At what uniaxial strain along z does the pressure of CaSe (rock salt) reach -0.9 GPa, to within 0.1 GPa? In this example we answer that question with PBEsol calculations in the unnamed plane-wave code. You cannot pick any setting you like, though. A run can be carried out at -3, -2.5, -1.5, -0.5, +0.5, +1.5, +2, +2.5 and +3 % only.

At +1.5 %, the first run comes out at -0.7 GPa. At the moment the value is too high. It helps to recall that stretching a crystal lowers the pressure in it. Following this, we choose +2.5 %, and the result is -1.1 GPa. Fitting a straight line to the last two runs puts the target at about +2.00 %. Running at the nearest available setting, +2 %, we obtain -0.9 GPa. This is within the tolerance, so the search ends here.